Screening crystals of the CdI2 type for a target Fermi velocity

Here we search 13 crystals of the CdI2 type for a Fermi velocity of 13.6 ×10⁵ m/s, allowing 0.2 ×10⁵ m/s either way. Every calculation is a PBE run in Quantum ESPRESSO, made for one candidate before moving on.

The following table lists the mean nearest-neighbour distance of the candidates, as found in earlier calculations.

```
candidate  mean nearest-neighbour distance (Å)
V2C                                       2.02
CoCu2                                     2.52
In2F                                      2.70
Al2Si                                     2.75
PtBi2                                     2.79
CaSi2                                     2.61
SrSi2                                     2.68
RhIr2                                     2.72
Al2Cu                                     2.57
BaSi2                                     2.74
NiTe2                                     2.61
PdTe2                                     2.74
Co2Cu                                     2.45
```

In earlier results for crystals of the CdI2 type, those with a larger mean nearest-neighbour distance have mostly had a higher Fermi velocity, so we choose candidates with this in mind.

Starting with Co2Cu, the calculation gives 4.1 ×10⁵ m/s. The target has not been reached, and so the next choice is Al2Si, with a larger mean nearest-neighbour distance (2.75 Å). This gives 13.7 ×10⁵ m/s. This is the crystal we were looking for, so the search ends here.